I looked for a crystal among 9 films that contain calcium with an ionisation energy of 8.45 eV, give or take 0.10 eV. Each candidate was calculated in turn with HSE06 in Quantum ESPRESSO. All structures come from an earlier relaxation with r2SCAN.

I collected the band gap of the candidates from earlier calculations in this table:

```
candidate       crystal structure                    film  band gap (eV)
Ca3Br2F4(111)                   –  9 Å, Br at the surface           5.43
CaSO4(001)                   Cmcm                   7.0 Å           7.13
CaZn2P2(11-20)              P-3m1                   8.0 Å           2.01
CaF2(111)                       –   9 Å, F at the surface           8.61
CaBr2(001)                 rutile                   4.4 Å           5.86
CaCl2(001)                   Pnnm                   6.2 Å           5.90
Ca3Cl2F4(111)                   –  9 Å, Cl at the surface           6.91
CaMoO4(001)                I4_1/a                   5.7 Å           5.12
CaC2(010)                    C2/c                   8.2 Å           3.43
```

In earlier results for films that contain calcium, the ionisation energy is mostly higher when the band gap is larger. This trend guides the choice.

The first candidate is CaC2(010), and its ionisation energy comes out as 6.21 eV.

Below the target, so I went to a larger band gap. CaCl2(001) (5.90 eV) gives 7.42 eV.

From a linear estimate over the last two runs, the band gap should be about 8.00 eV. The closest remaining candidate is CaF2(111) at 8.61 eV, which gives 9.66 eV.

Linear estimate: band gap of about 7.15 eV. Nearest candidate left: CaSO4(001) (7.13 eV), result 8.36 eV.

This crystal is the match, and the search is finished after four runs.